## Biaxial strain in the (0001) plane and the in-plane stress of YAlN2 (P3m1)

The goal is the biaxial strain in the (0001) plane at which YAlN2 (P3m1) has an in-plane stress of -1.65 GPa, to within 0.30 GPa. Runs use PBEsol in SIESTA. The calculations can be run at -2, -1, +1 and +2 % and at no other settings.

Starting at -2 %, the result is -3.54 GPa. The value so far is too low. Since more stretching needs more tensile stress, the next setting is +1 %, which gives 1.48 GPa. From a linear estimate the target lies at about -0.9 %. Running at the nearest setting, -1 %, yields -1.69 GPa. That is close enough to the target of -1.65 GPa, and no further runs are needed.

For reference, the runs described above are listed here in order of execution.

```
strain (%)  in-plane stress (GPa)
-2                          -3.54
1                            1.48
-1                          -1.69
```